Among 10 crystals of four elements, I searched for one with a formation energy within 0.06 eV/atom of -1.76 eV/atom, calculating the candidates one at a time with PBEsol in VASP. The table below lists the mean nearest-neighbour distance of each candidate, taken from earlier calculations.

```
candidate   structure  mean nearest-neighbour distance (Å)
YCdPt2P        P4/nmm                                 2.63
ScTaSiGe       Pmc2_1                                 2.56
SiGeSnO6           P1                                 1.71
Li2GeTeO6          R3                                 1.93
CoNiSiGe         Pmm2                                 2.34
Y2AlGaAs4          Cm                                 2.54
InAgSO           P3m1                                 2.29
Mg2Cu2SnSb     Pmn2_1                                 2.65
Nb4WCN4          P3m1                                 2.19
TiCo3Rh3Mo      P-4m2                                 2.58
```

Among crystals of four elements, earlier results show that those with a larger mean nearest-neighbour distance mostly have a higher formation energy. I used this to guide the choice. I started with CoNiSiGe, which gives -0.37 eV/atom. Since the result is too high, the next candidate has a smaller mean nearest-neighbour distance. I chose SiGeSnO6 (1.71 Å), which gives -1.98 eV/atom. Too low, so I looked for a larger mean nearest-neighbour distance and took Li2GeTeO6 (1.93 Å). The result is -1.72 eV/atom. I therefore take this crystal as the answer to the search, after three runs in total.